# Crystals of space group R-3m that contain niobium: search for a prescribed formation energy

This section describes a search among 12 crystals of space group R-3m that contain niobium for one whose formation energy equals 0.2070 eV/atom, within 0.0400 eV/atom. Each candidate is calculated individually with PBEsol in GPAW.

The known values of mean atomic mass for the candidates are given below.

```
candidate   mean atomic mass (u)
NbVC2                       42.0
TiNbSi2                     49.2
TiNbGe2                     71.5
Nb8C5                       61.8
ZrNbC2                      52.0
NbSnH4                      35.9
Nb2WMo2                    112.3
Nb2NiIrSi2                  82.1
TiNbC2                      41.2
NbCu                        78.2
HfNb                       135.7
NbSnO4                      45.9
```

The selection of candidates is guided by earlier results for crystals of space group R-3m that contain niobium, in which a higher mean atomic mass mostly goes with a higher formation energy.

The search begins with NbVC2. Its formation energy is calculated to be -0.5314 eV/atom. Since the result falls short of the target, the next candidate should have a higher mean atomic mass. Nb2NiIrSi2, at 82.1 u, is selected and yields -0.1954 eV/atom. Fitting a straight line to the last two points gives a mean atomic mass of roughly 130.1 u for the target. Among the candidates left, HfNb, with 135.7 u, is closest. Its result is 0.2324 eV/atom. The value agrees with the target of 0.2070 eV/atom within the tolerance, so this crystal is the one being looked for.